## Reaching a target net spin moment per atom in SrRuO3 (cubic perovskite) through the pressure

Runs with PBE in VASP 6.6.1 were used to locate the pressure at which the net spin moment per atom of SrRuO3 (cubic perovskite) equals 0.325 μB to within 0.005 μB. Calculations can only be done at 0, 3, 6 and 12 GPa.

Starting at 0 GPa, the result is 0.415 μB. The opening run was at the limit of the settings and gave too high a value. All other settings are therefore on the same side, and 6 GPa came next. It returned 0.377 μB. From the last two runs, a linear estimate lands at about 14.2 GPa. At 12 GPa, the closest setting available, the result is 0.324 μB. The value is acceptably close to 0.325 μB, so no further runs are needed.